The runs below search 12 crystals of three elements for one with a band gap of 0.83 eV, within 0.20 eV. Candidates are taken in turn, and each is calculated with PBE0 in the unnamed code.

Earlier calculations supply the volume per atom of the candidates, and the table below gathers these values.

```
candidate	structure	volume per atom (Å³)
Hf3TiO8	Immm	11.999
AlGa3P4	R3m	20.389
InCuSe2	I-42d	24.816
InPF6	R-3	15.983
ZnPbP2	I-42d	23.890
CaPbO3	R-3	14.337
ZnGeSb2	I-42d	28.556
Ga2In5As7	R3m	26.799
TiSn3O8	C222	13.014
Bi2SeO2	I4/mmm	18.393
TaVO5	P-1	11.133
Sn5PbTe6	C2/m	32.558
```

In earlier results for crystals of three elements, a smaller band gap mostly appears together with a larger volume per atom, and the search used this relation to decide which candidates to calculate. Calculating TiSn3O8 first yields a band gap of 5.27 eV. To bring the value down, the search turns to ZnGeSb2, which has a larger volume per atom of 28.556 Å³. Its result is 1.10 eV. Since the value lies above the target, the search moves to a larger volume per atom and takes Sn5PbTe6 (32.558 Å³), which yields 0.97 eV. That result matches the target of 0.83 eV, so this crystal is the one that was sought.